# Selecting a crystal by electron affinity from films with (11-20) faces

Candidates come from a set of 9 films with (11-20) faces, and PBEsol calculations in GPAW 26.7.0 give the electron affinity of each in turn until one reaches 3.826 eV, within 0.040 eV. For each candidate, earlier calculations supply the band gap, shown in the table that follows.

\begin{tabular}{lrrr}
\hline
candidate & crystal structure & film & band gap (eV) \\
\hline
Al2BiAs(11-20) & P3m1 & 6.4 Å & 0.238 \\
Al2CS(11-20) & P3m1 & 3.4 Å & 1.816 \\
Y2AlInN4(11-20) & P3m1 & 9.0 Å & 1.088 \\
GaAs(11-20) & wurtzite & 8.0 Å & 1.377 \\
YCuTe2(11-20) & P3m1 & 6.4 Å & 0.620 \\
CdPbSeS(11-20) & R3m & 6.3 Å & 1.583 \\
Mg3HgTe3S(11-20) & P3m1 & 8.9 Å & 1.737 \\
ZnSiN2(11-20) & P3m1 & 6.1 Å & 1.350 \\
InAuTe2(11-20) & P3m1 & 6.8 Å & 0.606 \\
\hline
\end{tabular}

Among films with (11-20) faces, a larger band gap mostly goes with a smaller electron affinity, according to earlier results. The search uses this to choose among the candidates.

1. We start with Al2CS(11-20), which gives 3.519 eV.
2. This is too low, so the next candidate has a smaller band gap: CdPbSeS(11-20), at 1.583 eV. It gives 3.827 eV.

This crystal is the one the search looks for, so the search ends here.